Using PBEsol in SIESTA, we search for the pressure at which the mean nearest-neighbour distance of RuP2 (Pnnm) comes to 2.2373 Å, allowing a deviation of 0.0020 Å. The setting must come from the list 0, 4, 8 and 12 GPa, as these are the only values at which a run is possible.

The search opens with a run at 0 GPa. It yields 2.2771 Å. So far the value is too high. Given that pressure usually brings the atoms closer together, the search turns to 4 GPa, where the calculation yields 2.2626 Å. A straight line through the two latest runs meets the target near 11.0 GPa. The closest setting on offer is 12 GPa. It returns 2.2372 Å. The value falls within the tolerance, which concludes the search.